**The biaxial strain in the (001) plane that gives CdAg2 (I4/mmm) a chosen in-plane stress**

For CdAg2 (I4/mmm), the in-plane stress depends on biaxial strain in the (001) plane. The aim is a value of 0.277 GPa, within 0.050 GPa. The calculations are done with PET-OMAD-S in UPET 0.3.1. The settings at which a calculation may be performed are restricted to -1.5, -0.75, +0.75 and +1.5 %.

Start at −0.75 %. The result is −0.198 GPa. So far the result was too low. It is known that more stretching needs more tensile stress. That pointed to +0.75 % as the next setting. The run gave 0.280 GPa. The value is close enough to the target. No further runs are needed.